The share of Ga replaced by In at which Al2Ga3Sb4As (Imm2) attains a given mean nearest-neighbour distance

The task is to find the share of Ga replaced by In that brings the mean nearest-neighbour distance of Al2Ga3Sb4As (Imm2) to 2.6691 Å, within 0.0040 Å, with r2SCAN calculations in the unnamed code. No settings other than 0, 33.3, 66.7, 83.3 and 100 % were accessible to the calculations.

The first run, at 100 %, gives 2.6943 Å. The value from the first run, made at an extreme setting, exceeds the target. With the search thus confined to one side, 66.7 % follows and gives 2.6540 Å. By a linear estimate from the last two runs, the target lies at about 79 %. The nearest setting, 83.3 %, yields 2.6667 Å. This falls within the tolerance, which concludes the search.